### Finding the share of Y replaced by Lu that gives YN (rock salt) a chosen Young's modulus

At which share of Y replaced by Lu does the Young's modulus of YN (rock salt) come to 347.10 GPa, within 3.00 GPa? We determine this with PET-MAD-S 1.6 in UPET. Calculations are possible at 0, 25, 50 and 100 % and at no intermediate or further settings.

We start at 50 % and obtain 314.73 GPa. The result falls short of the target, but one run alone does not indicate the direction. A second run at 100 % gives 348.43 GPa. The result meets the target within the tolerance, and the search stops after two runs.